## Candidates among crystals that contain phosphorus for a wanted minimum direct gap

The target was a minimum direct gap of 3.064 eV, within 0.080 eV. The candidates were 10 crystals that contain phosphorus. I calculated one at a time, with GLLB-SC in GPAW. The structures were relaxed with PBE before these calculations.

The table lists the mean atomic mass of each candidate. These values were known beforehand.

```
candidate          mean atomic mass (u)
AlIn3As2P2 (Pmm2)                  72.9
BaCd2P2 (P-3m1)                    84.8
AlGa5P6 (Cm)                       46.8
Ga6AsP5 (C2)                       54.0
Ca2PF (R-3m)                       32.5
GaInAsP (P3m1)                     72.6
Cd4PTe2Br (Pmm2)                  102.0
B3SbP2 (Imm2)                      36.0
ZnSnAsP (Cc)                       72.5
MgSnP2 (I-42d)                     51.2
```

The choice follows a trend seen for crystals that contain phosphorus: where the mean atomic mass is higher, the minimum direct gap is mostly smaller.

The first run was for AlGa5P6. It gave a minimum direct gap of 2.717 eV.

Too low. Next was B3SbP2, with a lower mean atomic mass of 36.0 u. The result was 1.102 eV.

B3SbP2 went the wrong way, despite the rule of thumb. Mean atomic mass clearly isn't the whole story. The search continued. We are below the target. So we look for a lower mean atomic mass. Ca2PF, at 32.5 u, gives 3.096 eV.

This one fits, so I stopped here.